Calculations with PBEsol in GPAW 26.7.0 were run to find the pressure that brings the volume per atom of Na2Li2TeSe3 (P3m1) to 22.855 Å³, within 0.050 Å³. For this search, the permitted settings are 0, 0.5, 1 and 1.5 GPa and no others.

The first run, at 0 GPa, gives 23.249 Å³.
It is known that pressure lowers the volume per atom. As the current value is too high, the next setting is 0.5 GPa, and it gives 22.845 Å³.
This lies within the tolerance, and the search ends here.